Control of the mean nearest-neighbour distance of Sn (diamond) by the biaxial strain in the (001) plane

The task is to find the biaxial strain in the (001) plane at which Sn (diamond) has a mean nearest-neighbour distance of 2.814 Å, within 0.001 Å, using GFN1-xTB in tblite. Calculations are available only at the following settings: -1, -0.5, 0, +0.5 and +1 %.

A first run is made at 0 %. It gives 2.817 Å. The result is too high, and because stretching a crystal usually moves its atoms apart, the next setting is −1 %. It yields 2.811 Å.

Drawing a straight line through the last two results puts the target near −0.50 %. At −0.5 %, the nearest setting, the value is 2.814 Å. This is within the tolerance, which ends the search after three runs.